### Finding the share of Al replaced by Ga that sets the mean nearest-neighbour distance of Al3InO6 (R3)

The question is at which share of Al replaced by Ga the mean nearest-neighbour distance of Al3InO6 (R3) reaches 1.8987 Å, within 0.0030 Å. Calculations with PBEsol in the unnamed code answer it. Runs are available only at 0, 33.3, 66.7 and 100 %.

The search starts at 100 %. The result is 1.9549 Å. The starting setting was the most extreme one available. Its value exceeded the target. Settings on the far side do not exist, so the search moved the other way. With 33.3 %, the value is 1.9218 Å.

The last step went the right way but not far enough. The next run is at 0 %. It gives 1.8977 Å. The target is met at 0 %, with 1.8977 Å. The runs, interpolated, reach exactly 1.8987 Å at about 1.4 %.